## Which of the point defects in crystals that contain strontium has the wanted substitution energy?

In this exercise, the substitution energy of 13 point defects in crystals that contain strontium is calculated one at a time with PBEsol in Quantum ESPRESSO 7.5 until one comes within 0.400 eV of 10.030 eV. The table below lists the change in volume per atom of every candidate, taken from earlier calculations.

| candidate | crystal structure | defect | change in volume (%) |
|---|---|---|---|
| Sr2ZnN2 | I4/mmm | Ag-doped, cell of 25 atoms | 0.2 |
| BaSr2Hf3O9 | P4/mmm | P-doped, cell of 30 atoms | 4.3 |
| SrLaAlO4 | I4mm | Hg-doped, cell of 35 atoms | 4.7 |
| SrCrO4 | P2_1/c | Y-doped, cell of 24 atoms | −4.1 |
| Sr2NCl | R-3m | O-doped, +1% biaxial strain in the (0001) plane, cell of 28 atoms | −1.0 |
| SrTiO3 | cubic perovskite | Ga-doped, cell of 35 atoms | 0.1 |
| Ba3SrNb2O9 | P-3m1 | La-doped, cell of 30 atoms | −1.2 |
| Sr2ZrTiO6 | I4/m | Bi-doped, cell of 40 atoms | 1.6 |
| SrLaGaO4 | I4mm | Zn-doped, cell of 35 atoms | 0.3 |
| SrCu2As2 | I4/mmm | Au-doped, cell of 25 atoms | 1.4 |
| Sr2PdO3 | Immm | Au-doped, cell of 30 atoms | 1.0 |
| Sr2TiMnO6 | P4/mmm | V-doped, cell of 40 atoms | 0.1 |
| Sr3Sc2Cu2S2O5 | I4/mmm | As-doped, cell of 28 atoms | 1.7 |

Earlier results for point defects in crystals that contain strontium show that those with a larger change in volume per atom mostly have a higher substitution energy, and this guides the choice. The first candidate is As-doped Sr3Sc2Cu2S2O5, with a substitution energy of 1.622 eV. That is too low, so the next candidate should have a larger change in volume per atom: Hg-doped SrLaAlO4, with 4.7 %. It gives 10.140 eV. The search among the candidates therefore ends with this crystal, whose result lies within the tolerance.